## Finding the biaxial strain in the (0001) plane that gives GaIn3Cd2O8 (R-3m) a wanted density

Calculations with MACE-MPA-0 in MACE 0.3.16 are used to determine the biaxial strain in the (0001) plane at which the density of GaIn3Cd2O8 (R-3m) comes to 6.536 g/cm³, within a tolerance of 0.010 g/cm³. The settings available for the runs are limited to -1.6, -0.8, 0, +0.8 and +1.6 %.

The first run, at 0 %, gives 6.598 g/cm³. The result up to this point is too high. It is known that stretching a crystal usually lowers its density, so the setting has to be shifted accordingly, and with +1.6 % the calculation gives 6.477 g/cm³.

A straight line through the last two runs reaches the target at about +0.82 %. The nearest available setting is +0.8 %, and there the result is 6.537 g/cm³. This meets the target of 6.536 g/cm³ within the tolerance, and so the search is finished.